**Finding a match for a given Drude plasma energy in crystals that contain copper**

Search among 12 crystals that contain copper for a Drude plasma energy of 6.45 eV, tolerance 0.20 eV. Method: r2SCAN in the unnamed plane-wave code, one candidate per run.

From earlier calculations, the Fermi velocity of every candidate is known. It is listed below.

| candidate | structure | mean Fermi velocity (×10⁵ m/s) |
|---|---|---|
| AlCuAg | half-Heusler | 11.904 |
| NiCuRu2 | P3m1 | 3.258 |
| Cu2AuSn | P3m1 | 9.397 |
| La2CuAu | P4/mmm | 4.598 |
| Cu3Pt | I4/mmm | 7.762 |
| Ti2AlCu | I4/mmm | 3.227 |
| Ti2AlCu | P3m1 | 2.910 |
| AlCu3 | I4/mmm | 10.023 |
| Ti2CuMo | Heusler | 3.743 |
| Cu3Si | I4/mmm | 9.473 |
| NiCu3 | Pmmm | 5.003 |
| TiAlCuRh | F-43m | 3.079 |

Earlier results for crystals that contain copper show that a higher Fermi velocity mostly goes with a higher Drude plasma energy. This guides the choice.

1. NiCuRu2 is calculated first and gives 5.58 eV.
2. The value falls short. A crystal with a higher Fermi velocity should help. La2CuAu, at 4.598 ×10⁵ m/s, gives 5.10 eV.
3. La2CuAu went the wrong way. So the Fermi velocity is not all that counts. We go on. Since the value is too low, a candidate with a higher Fermi velocity is chosen next. This is Cu3Pt, whose Fermi velocity is 7.762 ×10⁵ m/s, and its result is 6.57 eV.

This is the crystal in question, and the search is done.